We look for the pressure that brings the change in volume per atom of Na5PF2 (P4/mmm) to −18.725 %, to within 0.700 %, with r2SCAN+D3(BJ) calculations run in VASP 6.6.1. The available settings are 3, 6, 9 and 12 GPa, and no others.

Starting point: 12 GPa, giving −26.111 %.

The first run used an end setting of the range and its result was too low, so only settings on one side remain. The next is 6 GPa, which gives −18.672 %. The result is close enough to −18.725 %, and the search ends here.